For AlBiO3 (Pmm2), we seek the pressure that brings the volume per atom to 11.4 Å³, allowing a deviation of 0.1 Å³. The values come from MACE calculations with MACE-MPA-0. Calculations are available at 0, 3, 6 and 12 GPa and at no other settings.

At 0 GPa, the starting point, the result is 12.9 Å³. The value so far is too high. Since pressure lowers the volume per atom, the next setting is 3 GPa, which gives 12.5 Å³. A linear estimate from the last two results puts the target near 11.2 GPa. The closest setting that can be used is 12 GPa, where the result is 11.4 Å³. Here the result agrees with the target of 11.4 Å³ to within the tolerance, and the search closes after three runs.